Using CP2K 2026.2 with PBE, the density was computed candidate by candidate to find which of 10 crystals of space group Pmmm that contain carbon comes to 8.3 g/cm³ within 0.3 g/cm³. For each candidate, the known mean atomic mass is given in the following table.

| candidate | mean atomic mass (u) |
|---|---|
| YHfC4 | 52.6 |
| TiTa5C6 | 85.4 |
| YTiC4 | 30.8 |
| Lu2CoPtC2 | 104.7 |
| Cd3TeC | 95.4 |
| TiCrCN | 31.5 |
| Lu2CoRhC2 | 89.3 |
| Ta5AlC6 | 83.6 |
| Y2HfTiC8 | 41.7 |
| Lu2CoRuC2 | 89.0 |

In earlier results for crystals of space group Pmmm that contain carbon, a higher mean atomic mass usually came with a higher density. Candidates were selected with this in mind.

The first candidate is Lu2CoRhC2, with a calculated density of 9.9 g/cm³. The value lies above the target. The search therefore moves to TiTa5C6, whose mean atomic mass of 85.4 u is lower, and obtains 12.9 g/cm³. Against the expectation from the mean atomic mass, TiTa5C6 moves the result away from the target, showing that other factors matter as well. As the value is above the target, Y2HfTiC8 is chosen next for its lower mean atomic mass of 41.7 u, and it gives 6.9 g/cm³. A linear estimate from the last two results places the target near a mean atomic mass of 51.9 u, so YHfC4, at 52.6 u the closest among those left, is calculated next. It yields 8.4 g/cm³. Because this result lies within the tolerance, this crystal is the one sought, identified after four runs.